**Finding a target bulk modulus in crystals of space group P-3m1**

Which of 14 crystals of space group P-3m1 has a bulk modulus of 103.4 GPa, within 5.0 GPa? We calculate the bulk modulus one candidate at a time with MACE-MPA-0+D3(BJ) in MACE. We already have the mean nearest-neighbour distance of every candidate from earlier calculations. The table shows them.

| candidate | mean nearest-neighbour distance (Å) |
|---|---|
| Bi4P2Se3 | 2.862 |
| Sr3SeO2 | 2.713 |
| ZrSn3Se8 | 2.711 |
| LaYAl2O6 | 1.950 |
| Mg3H4O5 | 1.346 |
| Ba2SrTi3O9 | 2.150 |
| Rb2ZnNiCl6 | 2.633 |
| Rb2LiFeF6 | 2.188 |
| Bi4Sb2Se3 | 2.973 |
| LaAl2BiO6 | 1.965 |
| CaMg2Bi2 | 2.979 |
| In4SeS3 | 2.565 |
| SrCaO2 | 2.477 |
| LaScIn2O6 | 2.160 |

Among crystals of space group P-3m1, mean nearest-neighbour distance and bulk modulus mostly move in opposite directions: a larger mean nearest-neighbour distance tends to mean a lower bulk modulus. This guides our choice. We calculate LaYAl2O6 first and get 153.8 GPa. Too high. Next is SrCaO2, whose mean nearest-neighbour distance is larger, at 2.477 Å. The result is 100.2 GPa. This crystal fits, and the search is done after two runs.